**Which of the crystals that contain carbon has the wanted static permittivity**

The aim is to find, among 13 crystals that contain carbon, a crystal whose static permittivity is 10.7, to within 0.4. Candidates are calculated one after the other using PBEsol in VASP.

For each candidate, the band gap is known from earlier calculations:

| candidate | band gap (eV) |
|---|---|
| CaCd2C3N6 (C2/m) | 2.628 |
| Si4SnC5 (I-4) | 1.535 |
| Rb2MgC2O6 (R-3m) | 4.151 |
| CO2 (P4_32_12) | 6.486 |
| Cd2HgC3N6 (C2/m) | 1.296 |
| LiCSN (P6_3mc) | 4.164 |
| Al2CO (P-6m2) | 1.788 |
| LiBC (P6_3/mmc) | 0.774 |
| Si5PbC6 (P31m) | 2.030 |
| SiCO4 (F-43m) | 5.847 |
| CuCSN (P6_3mc) | 1.893 |
| CO2 (P3_121) | 6.077 |
| LiC (Immm) | 3.171 |

Among crystals that contain carbon, a larger band gap has mostly gone with a lower static permittivity in earlier results. That is a useful guide for picking the next candidate.

First up is Si5PbC6, with a result of 12.5.

Since the result is above the target, a crystal with a larger band gap comes next. LiC, at 3.171 eV, gives 6.2.

The last two results, joined by a straight line, suggest a band gap of about 2.356 eV. Next is therefore CaCd2C3N6, at 2.628 eV, the nearest remaining candidate, giving 10.7.

The result falls within the tolerance, so this crystal is the answer and no more candidates need checking.